Using PET-OMat-S in UPET 0.3.1, we seek the strain along [110] under uniaxial stress for which the density of AlGaCo2 (P4/mmm) comes to 7.49 g/cm³, allowing a tolerance of 0.01 g/cm³. Because the runs could be performed only at 0, +1, +2 and +3 %, the search for the wanted value is restricted to these settings.

We begin at 0 %, which yields 7.57 g/cm³. The value so far was too high. Because stretching a crystal usually lowers its density, the next run used +1 %, which gave 7.53 g/cm³. The straight line through the two latest points crosses the target at about +2.0 %, and the nearest available setting, +2 %, yields 7.49 g/cm³. This meets the target of 7.49 g/cm³ within the tolerance, and the search stops.